Looking among crystals of two elements for a set elastic constant C11

Which of 12 crystals of two elements has an elastic constant C11 of 363 GPa, to within 20 GPa? The elastic constant C11 is calculated with RPBE in VASP 6.6.1, one candidate at a time.

From earlier calculations, the candidates have the following values of volume per atom.

| candidate | structure | volume per atom (Å³) |
|---|---|---|
| SiC | zinc blende | 10.63 |
| ScSb | rock salt | 26.32 |
| ZrN | rock salt | 12.32 |
| SiGe | zinc blende | 22.59 |
| LiGa2 | fluorite | 18.77 |
| SnC | zinc blende | 16.81 |
| NbN | rock salt | 10.93 |
| TiN | rock salt | 9.78 |
| ZnAu | CsCl type | 16.73 |
| RuGe | CsCl type | 14.26 |
| RuSi | CsCl type | 12.82 |
| GaP | zinc blende | 21.38 |

Earlier results for crystals of two elements show that those with a larger volume per atom mostly have a lower elastic constant C11. This guides the choice here, though the rule is drawn from crystals of two elements only.

The search starts with TiN, whose elastic constant C11 comes out at 542 GPa.

Too high. The next candidate should have a larger volume per atom, so RuGe (14.26 Å³) is tried. It gives 375 GPa.

The crystal matches the target of 363 GPa, so no further crystals need checking.